# Finding a wanted density among crystals that contain indium

The task is to find, among 10 crystals that contain indium, a crystal whose density is 4.73 g/cm³ to within 0.10 g/cm³. I run LDA calculations in CP2K for one candidate after another.

For every candidate I already know the mean atomic mass, as the following table shows.

```
candidate,mean atomic mass (u)
GaIn2 (Cmcm),100
AlGa2InP4 (Pm),51
ZnIn2Se4 (I-4),87
GaInBiP (P3m1),106
Al2Ga3InP6 (P3m1),47
AlGa2InSb3P (P1),85
AlIn4AsP4 (Cm),69
In2BiSb3 (P-6m2),134
MgInB2C2 (Pmm2),31
Al3InAs4 (Amm2),62
```

Earlier results for crystals that contain indium show that those with a higher mean atomic mass mostly have a higher density. I use this to guide my choice.

The first candidate is AlGa2InP4. Its density comes out as 4.00 g/cm³. Too low, so the next candidate should have a higher mean atomic mass. I pick AlIn4AsP4, with 69 u, which gives 4.68 g/cm³. This candidate is the one I wanted, found after two runs.